# Which of the crystals of two elements has the wanted maximum zone-centre phonon frequency without LO shift

Which of 10 crystals of two elements has a maximum zone-centre phonon frequency without LO shift of 250.6 cm⁻¹, within 20.0 cm⁻¹? We calculate the maximum zone-centre phonon frequency without LO shift one candidate at a time with PBE in the unnamed plane-wave code. Earlier calculations give the mean nearest-neighbour distance of each candidate, as the following table lists.

```json
[
  {"candidate": "NiCu3", "structure": "Fm-3m", "mean nearest-neighbour distance (Å)": 2.4750},
  {"candidate": "In4Au", "structure": "I4/mmm", "mean nearest-neighbour distance (Å)": 3.1580},
  {"candidate": "Cu2O", "structure": "Pn-3m", "mean nearest-neighbour distance (Å)": 1.8613},
  {"candidate": "NiSi2", "structure": "fluorite", "mean nearest-neighbour distance (Å)": 2.3573},
  {"candidate": "KF", "structure": "rock salt", "mean nearest-neighbour distance (Å)": 2.7104},
  {"candidate": "HfSi2", "structure": "I4/mmm", "mean nearest-neighbour distance (Å)": 2.6832},
  {"candidate": "Al2S3", "structure": "P6_1", "mean nearest-neighbour distance (Å)": 2.2669},
  {"candidate": "CaO2", "structure": "I4/mmm", "mean nearest-neighbour distance (Å)": 1.8229},
  {"candidate": "HfMo2", "structure": "cubic Laves", "mean nearest-neighbour distance (Å)": 2.8308},
  {"candidate": "La5Pb3", "structure": "P6_3/mcm", "mean nearest-neighbour distance (Å)": 3.3416}
]
```

To choose candidates, we use a trend from earlier results: among crystals of two elements, a larger mean nearest-neighbour distance mostly comes with a lower maximum zone-centre phonon frequency without LO shift. We start with NiSi2, which gives 313.5 cm⁻¹. The value lies above the target, so the next candidate has a larger mean nearest-neighbour distance: NiCu3 at 2.4750 Å, giving 244.7 cm⁻¹. That matches the target 250.6 cm⁻¹ within the tolerance, and the search stops at this crystal after two runs.